**Screening crystals that contain nitrogen for a specified minimum direct gap**

Target: a minimum direct gap of 6.8 eV ± 0.2 eV. Candidates: 11 crystals that contain nitrogen. Method: G0W0@PBE, ABINIT, one candidate per run. No relaxation was performed at this stage. The structures had already been relaxed with PBE.

Known mean atomic mass of the candidates:

| candidate | structure | mean atomic mass (u) |
|---|---|---|
| TaInN2F2 | P-4m2 | 60.30 |
| NaNO3 | R32 | 17.00 |
| ScTaN2F2 | P-4m2 | 48.65 |
| AlN | rock salt | 20.49 |
| YScN2 | P3m1 | 40.47 |
| InAlN2 | P4/mmm | 42.45 |
| CaZn2N2 | P-3m1 | 39.77 |
| ZnSiN2 | P3m1 | 30.37 |
| ScAlN2 | P3m1 | 24.99 |
| SrZn2N2 | P-3m1 | 49.28 |
| Li2ZrN2 | P-3m1 | 26.62 |

Among crystals that contain nitrogen, earlier calculations indicate that a higher mean atomic mass usually goes with a smaller minimum direct gap, and the search is guided accordingly.

Candidate 1: ZnSiN2. Result: 1.6 eV. This is too low, so a crystal with a lower mean atomic mass is taken next: NaNO3, with 17.00 u. It gives 7.8 eV. A straight line through the last two results puts the target at a mean atomic mass of about 19.16 u. Of the remaining candidates, AlN (20.49 u) comes nearest, and it gives 6.9 eV. The result matches the target of 6.8 eV, so this crystal is the one looked for, found after three runs.